For CdS (zinc blende), the band gap depends on the shear strain between [001] and [110]. We look for the setting that gives 0.92 eV, within 0.01 eV, using PW91 in GPAW. Runs can only be made at 0, +1.5, +3 and +4.5 %.

The first run, at +1.5 %, gives 0.98 eV.

We are above the target so far. To learn which way to go, we calculate at +3 % as well, which gives 0.95 eV.

A straight line through the last two runs reaches the target at about +4.5 %. The nearest available setting is +4.5 %, which gives 0.92 eV.

That is close enough to 0.92 eV, and we can stop here.